The aim was to find the pressure at which CdTe (zinc blende) attained a mean nearest-neighbour distance of 2.713 Å within 0.005 Å. Calculations were performed with PBEsol in VASP. Only the settings 0, 1.5, 3 and 6 GPa were available for the calculations.

The starting point was 3 GPa, with a result of 2.754 Å. It is known that pressure usually brings the atoms closer together. As the current value was too high, 6 GPa was tried next and yielded 2.710 Å. With this value within the tolerance, the search ended.